Exercise: find the strain along [0001] under uniaxial stress for which the volume per atom of YCuO2 (P6_3/mmc) equals 15.41 Å³ to within 0.01 Å³. We use HSE06, as implemented in the unnamed code. Runs are possible only at the settings -1.6, -0.8, 0, +0.8 and +1.6 %.

At 0 %, the calculation gives 15.33 Å³. Physics helps here: stretching a crystal usually gives it more volume. The current value is too low. So we move to +0.8 %. Its result is 15.37 Å³. A straight line through the last two runs reaches the target at about +1.60 %. The nearest available setting is +1.6 %. It gives 15.41 Å³. The result agrees with the target 15.41 Å³ within the tolerance. We stop after three runs.